## A target ionisation energy among films with (110) faces that contain silicon

I searched 12 films with (110) faces that contain silicon for an ionisation energy of 3.807 eV, allowing 0.100 eV either way, calculating one candidate at a time with PBE in VASP. Here are the candidates with their mean nearest-neighbour distance, as found in earlier calculations:

```
candidate	crystal structure	film	mean nearest-neighbour distance (Å)
In2Si2O7(110)	C2/m	15.7 Å	1.7352
TiNiSi(110)	half-Heusler	3.9 Å	2.2859
Y2Si2SO6(110)	–	11 Å, S at the surface	1.7751
SiS2(110)	–	14 Å, S at the surface	2.1096
CdSiAs2(110)	I-42d	4.2 Å	2.3882
ZnSiP2(110)	I-42d	5.7 Å	2.2461
ZrSiO4(110)	F-43m	11.7 Å	1.6828
Lu2Si2O7(110)	C2/m	16.0 Å	1.7438
Mg2Si(110)	antifluorite	4.5 Å	2.6890
Si7Se2S12(110)	–	14 Å, Se at the surface	2.1368
SiSnC2(110)	I-42d	10.1 Å	1.9366
Y2Si2O7(110)	C2/m	5.4 Å	1.7456
```

Among films with (110) faces that contain silicon, the earlier calculations mostly pair a larger mean nearest-neighbour distance with a lower ionisation energy. I applied this rule only to films with (110) faces that contain silicon when choosing the next candidate.

1. The search began with CdSiAs2(110), which gave an ionisation energy of 5.356 eV.
2. That is too high, so I moved to a crystal with a larger mean nearest-neighbour distance: Mg2Si(110), at 2.6890 Å. It gave 3.787 eV.

The value is close enough to 3.807 eV, so this crystal is the one I wanted, found after two runs.